### The volume per atom of TiCrAlC (P3m1) as a function of the pressure

This search aims to find the pressure at which TiCrAlC (P3m1) attains a volume per atom of 11.92 Å³, to within 0.02 Å³, using PBEsol calculations in VASP 6.6.1. Only the settings 0, 2, 4 and 6 GPa were available for the calculations, and any answer must be drawn from them.

We begin at 0 GPa, which yields 12.07 Å³. The value so far was too high. Because pressure lowers the volume per atom, the next run used 2 GPa, which gave 11.93 Å³. The value is therefore acceptable, and the search concludes after two runs in total.